Goal: an electron affinity of 4.0 eV for WTe2 (single layer), within 0.1 eV, by choice of biaxial strain in its plane. The runs are done with PBEsol in GPAW. The calculations can be set up for the following settings and no others: 0, +1, +2 and +3 %.

A first run at 0 % returns 3.5 eV. The first result, taken at an end of the range, was too low. This leaves only one direction open. Running with +2 % gives 3.8 eV. The linear estimate from the last two runs is about +3.3 %. We use the closest setting, +3 %, and get 4.0 eV. This falls within the tolerance. The search is complete after three runs.